To find a mean nearest-neighbour distance of 1.94 Å within 0.02 Å among 9 crystals that contain antimony, the candidates are calculated one by one with MACE-MPA-0 in MACE. The mean atomic mass of each candidate is already known and is listed below.

```json
[
  {"candidate": "Sr4Pd8BiSbAs4P2 (I4mm)", "mean atomic mass (u)": 94.71},
  {"candidate": "Ta3SbO10 (Pmm2)", "mean atomic mass (u)": 58.90},
  {"candidate": "Al2Ga2Sb3P (Pm)", "mean atomic mass (u)": 73.71},
  {"candidate": "Ga5Sb4N (Imm2)", "mean atomic mass (u)": 84.97},
  {"candidate": "AlBSbP (R3m)", "mean atomic mass (u)": 47.63},
  {"candidate": "Ga2In4Sb3P3 (Cm)", "mean atomic mass (u)": 88.08},
  {"candidate": "TaSbO5 (Amm2)", "mean atomic mass (u)": 54.67},
  {"candidate": "Gd4BiSbO4 (Pmmn)", "mean atomic mass (u)": 102.37},
  {"candidate": "Al3SbPN (P3m1)", "mean atomic mass (u)": 41.28}
]
```

The choice of candidates is guided by earlier results for crystals that contain antimony, in which a higher mean atomic mass mostly coincides with a larger mean nearest-neighbour distance.

1. The search starts with Gd4BiSbO4, whose mean nearest-neighbour distance comes out as 2.52 Å.
2. To bring the value down, the next candidate is TaSbO5, with a lower mean atomic mass of 54.67 u. Its result is 1.95 Å.

This crystal matches the target 1.94 Å, so the search stops here after two runs.